Finding the strain along [010] under uniaxial stress that gives LiGaCl4 (C2/m) the uniaxial stress we want

Which strain along [010] under uniaxial stress gives LiGaCl4 (C2/m) a uniaxial stress of 1.76 GPa, to within 0.20 GPa? We find out by calculating with PET-OMat-S+D3(BJ) in UPET 0.3.1. The runs are limited to -3, -1.5, +1.5 and +3 %, and nothing in between.

Running first at -1.5 %, we get -0.98 GPa.

Right now we are too low. Here the physics helps: more stretching needs more tensile stress. That points us to +1.5 %, which gives 0.89 GPa.

If we draw a straight line through the last two points, it reaches the target near +2.9 %. We run the closest available setting, +3 %, and get 1.67 GPa.

That falls inside the tolerance around the target, and we are done after three runs.